For AlN (wurtzite), the longitudinal speed of sound depends on the pressure. The aim is a longitudinal speed of sound of 10.769 km/s, within 0.010 km/s. We calculate it with PBEsol in Quantum ESPRESSO. The choice of setting is limited. A run can be made at 0, 2, 4 and 8 GPa only.

We begin at 0 GPa. The result is 10.538 km/s. The value from the first run is too low. That run used the outermost setting, so nothing lies further in that direction. We therefore turn to 2 GPa, and obtain 10.604 km/s.

A straight line through the two latest results suggests about 7.0 GPa. Since 8 GPa is the nearest setting, we run there. It gives 10.775 km/s. The target of 10.769 km/s is thus met. The search required three runs.